We are looking among 16 crystals that contain magnesium for one with a formation energy of -2.516 eV/atom, give or take 0.100 eV/atom. Each candidate is calculated separately with LDA in VASP. The table shows the volume per atom of every candidate, taken from earlier calculations.

```json
[
  {"candidate": "MgV2CdO7", "structure": "C2", "volume per atom (Å³)": 12.54},
  {"candidate": "MgCu2SiSe3S", "structure": "Cm", "volume per atom (Å³)": 20.19},
  {"candidate": "Y3MgTl2", "structure": "P-3m1", "volume per atom (Å³)": 25.11},
  {"candidate": "MgZnCu", "structure": "Imma", "volume per atom (Å³)": 14.16},
  {"candidate": "Mg2Cd", "structure": "antifluorite", "volume per atom (Å³)": 23.64},
  {"candidate": "MgCdW2O8", "structure": "P2", "volume per atom (Å³)": 11.44},
  {"candidate": "Mg5Te3Se2", "structure": "R-3m", "volume per atom (Å³)": 22.89},
  {"candidate": "MgAl2Ga2CdO8", "structure": "Imm2", "volume per atom (Å³)": 10.25},
  {"candidate": "Mg6Te3SeS2", "structure": "Cm", "volume per atom (Å³)": 27.30},
  {"candidate": "MgHfN2", "structure": "P3m1", "volume per atom (Å³)": 11.99},
  {"candidate": "MgSc2S4", "structure": "spinel", "volume per atom (Å³)": 20.62},
  {"candidate": "MgCd3Te2Se2", "structure": "P3m1", "volume per atom (Å³)": 29.96},
  {"candidate": "Mg6ZnS7", "structure": "I-4m2", "volume per atom (Å³)": 21.45},
  {"candidate": "Mg2Ni", "structure": "I4/mcm", "volume per atom (Å³)": 16.09},
  {"candidate": "Mg6ZnCdSe8", "structure": "Cmmm", "volume per atom (Å³)": 19.73},
  {"candidate": "MgSc7", "structure": "P-6m2", "volume per atom (Å³)": 22.35}
]
```

Earlier results for crystals that contain magnesium show that those with a larger volume per atom mostly have a higher formation energy. We use this to choose the next candidate. The first calculation, for Y3MgTl2, gives a formation energy of -0.431 eV/atom. Too high. We move to a smaller volume per atom and take MgCdW2O8, with 11.44 Å³, which gives -2.483 eV/atom. So this crystal is the one we were looking for.